For YSc2TiO6 (R32), the question is which pressure gives a lattice parameter a of 5.51 Å, to within 0.01 Å. It is answered with PBE calculations in VASP. Only the following settings can be calculated: 0, 5, 10 and 15 GPa.

Starting at 0 GPa gives 5.58 Å. So far the value is too high. It is known that pressure usually shortens the lattice parameters. Accordingly, 5 GPa is tried next and gives 5.51 Å. That meets the target of 5.51 Å within the tolerance, and the search stops after two runs.